**A search over the biaxial strain in the (100) plane for a given mean nearest-neighbour distance of Nb2W2TeSe7 (Cm)**

The exercise asked at which biaxial strain in the (100) plane the mean nearest-neighbour distance of Nb2W2TeSe7 (Cm) reached 2.557 Å, within 0.001 Å. Calculations with LDA in SIESTA 5.4.2 were used to answer it. Calculations were limited to the settings -3, -1.5, 0, +1.5 and +3 %.

Starting at 0 %, we found 2.562 Å.

The result so far was too high. Since stretching a crystal usually moves its atoms apart, the next run used -1.5 %, which gave 2.556 Å.

The value was within the tolerance of the target, which ended the search.